The goal is a mean nearest-neighbour distance of 2.130 Å for InN (wurtzite), with a tolerance of 0.001 Å, and the setting we vary is the biaxial strain in the (10-10) plane. Each run is a PBEsol calculation in Quantum ESPRESSO. The set of possible runs is limited to -4.5, -3, -1.5 and 0 %.

The first run, at 0 %, gives 2.159 Å. The value so far is too high. We know that stretching a crystal usually moves its atoms apart, so the next setting should lie on the side that corrects this. That points to -3 %, which gives 2.138 Å. A linear estimate from the last two points puts the target near -4.1 %. So we go to -4.5 %, the closest available setting, and get 2.130 Å. That is within the tolerance, so the search ends here, after three runs.